**On the strain along the line at right angles to a shortest lattice vector under uniaxial stress required for a given band gap of InS (single layer)**

This section seeks the strain along the line at right angles to a shortest lattice vector under uniaxial stress that brings the band gap of InS (single layer) to 1.691 eV within 0.009 eV, using a series of PBE calculations in VASP. The set of settings at which calculations were possible is limited to -1.5, -0.75, 0, +0.75 and +1.5 %.

The starting point is 0 %, for which the calculation returns 1.673 eV.

This falls below the target. A second calculation, at +0.75 %, is needed to determine the direction of change, and it gives 1.624 eV.

Since the value moved away from the target, the search turns to the other side, where a calculation at −1.5 % gives 1.753 eV.

Drawing a straight line through the two most recent results suggests about −0.42 %. The run is therefore made at −0.75 %, the nearest available setting, and yields 1.716 eV.

The search ends without a suitable setting. Although 1.691 eV lies between the results for −0.75 % and 0 %, which are adjacent among the available settings, both fall outside the tolerance. Of these, 0 % comes closest, giving 1.673 eV, and a straight line between the two results would reach the target near −0.31 %.